We look for a volume per atom of 26.19 Å³, within 0.60 Å³, among 10 crystals of four elements. Each candidate gets its own PET-OMAD-S calculation in UPET 0.3.1. The following table gives the mean atomic mass, known in advance, for all candidates:

| candidate | structure | mean atomic mass (u) |
|---|---|---|
| MgCd3Se2S2 | P3m1 | 72.95 |
| Li2TaSbO6 | P4/m | 41.26 |
| MgZn2Si3N6 | P31m | 26.95 |
| TiTa2VC4 | P2/m | 63.59 |
| BeCd2SeS2 | P3m1 | 62.82 |
| Y2ScAlO6 | P-6m2 | 34.57 |
| Cd6Te3Se2S | Pm | 103.94 |
| LiZnAuSn | F-43m | 97.00 |
| Ba2LaTaO6 | R-3 | 69.05 |
| Sr2AlSbO6 | Fm-3m | 42.00 |

Earlier work on crystals of four elements links mean atomic mass to volume per atom. A higher mean atomic mass mostly comes with a larger volume per atom. The choice of candidates follows this.

The search begins with BeCd2SeS2. The result is 22.07 Å³.

This is too low. The next candidate should have a higher mean atomic mass. MgCd3Se2S2, at 72.95 u, gives 25.91 Å³.

This crystal is the one we were looking for. The search ends after two runs.